For AlPt3 (Cu3Au type), the biaxial strain in the (111) plane is varied until the volume per atom comes to 14.96 Å³, within 0.03 Å³. The calculations use optB88-vdW in VASP. Calculations are limited to -2, -1, 0, +1 and +2 %.

The first run, at 0 %, gives 15.14 Å³.

The search moves to -1 %, because the value is too high and stretching a crystal usually gives it more volume. At -1 % the result is 14.96 Å³. This is within the tolerance, and the search ends after two runs.